At which thickness of a film with (001) faces would the mean nearest-neighbour distance of Ag (fcc) come to 2.8701 Å, within 0.0005 Å? We answered this with EAM runs in LAMMPS. Runs were possible only at 6.2, 8.3, 10.4 and 12.4 Å.

We started at 12.4 Å, which gave 2.8736 Å.

Because the first run, at an extreme setting, already gave a value that was too high, the search could only move in one direction. 10.4 Å came next and gave 2.8701 Å.

That result lay close enough to the target of 2.8701 Å, so no further runs were made.